### Screening of crystals of three elements for a given band gap

We ask which of 8 crystals of three elements has a band gap of 0.5 eV, within 0.1 eV. We compute the band gap for one candidate at a time with PW91 in VASP 6.6.1. Structural relaxation preceded these calculations and used PBE+D3(BJ).

The following table gives the known mean atomic mass for all candidates.

```
candidate,structure,mean atomic mass (u)
HfTeSe,P3m1,128.35
MoSeS,R3m,68.99
TiCl2F2,Cmmm,31.35
VSnS4,C2/m,49.65
Hf2TiSe6,R-3,97.63
TiBr2F2,Cmmm,49.13
ZrHfS6,Pm,57.76
VPt3Se8,P-3m1,105.66
```

Among crystals of three elements, those with a higher mean atomic mass mostly have a smaller band gap, according to earlier results. The search uses this trend.

The search begins with VSnS4. Its band gap is 0.0 eV. Since the value is below the target, we try TiCl2F2, with a lower mean atomic mass of 31.35 u. This gives 1.2 eV. Fitting a straight line to the last two results gives a mean atomic mass of about 42.02 u. Of the candidates left, TiBr2F2 lies closest with 49.13 u. The calculation returns 0.5 eV. With this result inside the tolerance, the search identifies this crystal and stops.